This entry records the search for the biaxial strain in the (001) plane at which the mean nearest-neighbour distance of MgZnO2 (Cmmm) reaches 1.942 Å, within 0.001 Å. Each run is a vdW-DF-cx+U calculation performed in VASP 6.6.1. Calculations are available only at the following settings: -1.6, -0.8, 0, +0.8 and +1.6 %.

Starting at 0 %, the value obtained is 1.935 Å. So far the result is too low. It is known that stretching a crystal usually moves its atoms apart. The search therefore moves to +1.6 %, which yields 1.943 Å. The search concludes after two runs: at +1.6 % the 1.942 Å target is met, with 1.943 Å.